Using UPET and PET-OMat-S, we look for the biaxial strain in the (0001) plane at which the calculated volume per atom of Zn2GaIn3O8 (R-3m) equals 12.28 Å³, allowing a deviation of 0.04 Å³. Keep in mind that runs are available only at -2.4, -1.2, 0, +1.2 and +2.4 %, so the answer has to be one of these values.

At 0 %, where we start, the calculation gives 12.65 Å³. Since the value is too high and stretching a crystal usually gives it more volume, there is no need to test settings on the other side. The next run, at -2.4 %, produces 12.26 Å³. This result is within the tolerance, which completes the search. Interpolated between the runs, the setting for exactly 12.28 Å³ comes out at around -2.28 %.